This section searches 12 crystals that contain aluminium for one with a Young's modulus of 148 GPa. A deviation of 5 GPa is allowed. Each candidate is calculated separately with PBE in CP2K. The next table shows one value per candidate. It is the formation energy, taken from earlier calculations.

| candidate | structure | formation energy (eV/atom) |
|---|---|---|
| YAl2 | cubic Laves | −0.546 |
| TiAl3 | Pmm2 | −0.251 |
| AlTlSeS | P4/mmm | −0.259 |
| Al3CuPt | P3m1 | −0.603 |
| Al2GaSb2As | Imm2 | −0.251 |
| Ti2AlN | P6_3/mmc | −1.224 |
| AlBSb2 | R3m | 0.306 |
| Y2ScAlN4 | P-42m | −1.361 |
| Al4Sb3As | R3m | −0.243 |
| Al2CuIr | P4/mmm | −0.551 |
| Sc3AlC | Pm-3m | −0.637 |
| Al4SbAs3 | P-43m | −0.396 |

Earlier results for crystals that contain aluminium show a trend. Those with a higher formation energy mostly have a lower Young's modulus. We use this to guide the choice. First, Al4Sb3As is calculated. The result is 79 GPa. Since the value is too low, the search moves to a lower formation energy. The next candidate is Sc3AlC, with −0.637 eV/atom. It gives 197 GPa. From the last two results, a straight line points to a formation energy near −0.473 eV/atom. Among those left, YAl2 has the closest value, −0.546 eV/atom. The calculation gives 147 GPa. The result lies within the tolerance. This crystal is the answer, found after three runs.